### Share of P replaced by N as a control parameter for the mean nearest-neighbour distance of Ga4AsP3 (Amm2)

For Ga4AsP3 (Amm2), the share of P replaced by N required to bring the mean nearest-neighbour distance to 2.1114 Å, within 0.0200 Å, was established by a series of PBEsol calculations with VASP. No runs are possible at settings other than 0, 33.3, 66.7, 83.3 and 100 %.

The search was started at 100 %, where 2.0241 Å was found.

The first run was performed at an end of the range of settings and fell short of the target. The remaining candidates therefore lay on one side only, and the calculation was repeated with 66.7 %, giving 2.1105 Å.

Agreement within the tolerance was thereby reached after two runs, and the search was ended.